### Which share of Mo replaced by Fe gives Mo (bcc) the density we want

This search looks for the share of Mo replaced by Fe that gives Mo (bcc) a density of 9.358 g/cm³, within 0.080 g/cm³. All runs use PBE in Quantum ESPRESSO 7.5. Runs can only be done at the following settings: 0, 25, 50, 75 and 100 %.

Starting at 75 %, we get 8.733 g/cm³. That is too low, and from one run we cannot tell which way to go, so the second run is at 100 %. It gives 8.094 g/cm³. Drawing a straight line through the last two results puts the target near 51 %. We run the closest setting, 50 %, and get 9.217 g/cm³. Going further in the same direction, the run at 25 % gives 9.620 g/cm³. This search finishes without a setting inside the tolerance. The closest result is 9.217 g/cm³, from 50 %. The target of 9.358 g/cm³ falls between the results of the neighbouring settings 25 % and 50 %, and a straight-line estimate places it near 41 %.